**Search of sheets that contain hafnium for a given band gap**

PBE+D3(BJ) calculations in VASP, one candidate at a time, seek a band gap of 0.499 eV (within 0.020 eV) among 9 sheets that contain hafnium. For each candidate, the mean nearest-neighbour distance from earlier calculations is as follows.

```
candidate,form,mean nearest-neighbour distance (Å)
ZrHf4Se10,single layer,2.6723
Hf3TeSe5,single layer,2.6918
ZrHfTeSe3,single layer,2.7005
HfSe2,4 layers,2.6871
HfSnTeSe3,2 layers,2.7179
ZrHf2Se3S3,3 layers,2.5788
Hf2VSe6,2 layers,2.5840
Hf2SnS6,2 layers,2.5244
Hf4Te3Se4S,2 layers,2.6716
```

The choice is guided by earlier results for sheets that contain hafnium: where the mean nearest-neighbour distance is larger, the band gap is mostly smaller. For Hf4Te3Se4S, the first candidate, the band gap is 0.000 eV. Too low. Next is ZrHf2Se3S3, whose mean nearest-neighbour distance is smaller at 2.5788 Å, giving 0.507 eV. This crystal meets the target 0.499 eV within the tolerance and ends the search after two runs.